**Searching films that contain phosphorus for a target electron affinity**

We screened 12 films that contain phosphorus for an electron affinity of 4.77 eV, within 0.04 eV, by calculating one candidate at a time with PBEsol+D3 in GPAW. The calculations were carried out on structures relaxed with PBEsol.

The following table lists the candidates together with their band gap, taken from earlier calculations.

| candidate | crystal structure | film | band gap (eV) |
|---|---|---|---|
| Al2BAs2P(010) | – | 11 Å, P at the surface | 0.6 |
| AlGaAsP(010) | Pmc2_1 | 13.6 Å | 1.0 |
| Al4As3P(10-10) | – | 14 Å, P at the surface | 1.5 |
| In3SbAsP(010) | Cm | 8.7 Å | 1.0 |
| BPC2(110) | – | 11 Å, B at the surface | 0.4 |
| AlGaPN(11-20) | P3m1 | 5.3 Å | 1.0 |
| Al3Sb2P(100) | Imm2 | 10.5 Å | 0.6 |
| Al2InAsP2(11-20) | P3m1 | 10.0 Å | 0.9 |
| AlGa2In3As3P3(010) | Cm | 12.2 Å | 1.0 |
| BP(110) | zinc blende | 9.6 Å | 0.4 |
| Ga3SbAsP(11-20) | P3m1 | 6.1 Å | 0.2 |
| Ga5As3P2(010) | Cm | 5.9 Å | 0.2 |

The selection relied on a trend observed earlier for films that contain phosphorus: where the band gap was larger, the electron affinity was mostly smaller.

The first candidate was Al2InAsP2(11-20), with a calculated electron affinity of 4.52 eV. This result was too low, so a crystal with a smaller band gap was taken next: Al2BAs2P(010), with 0.6 eV, gave 4.12 eV. Against the expected tendency, Al2BAs2P(010) gave a value further from the target. The band gap was therefore not the only factor, and the search went on. As the result was too low, Ga3SbAsP(11-20) followed, with a smaller band gap of 0.2 eV. It gave 4.77 eV. The result met the target of 4.77 eV within the tolerance, and this crystal was taken as the one sought.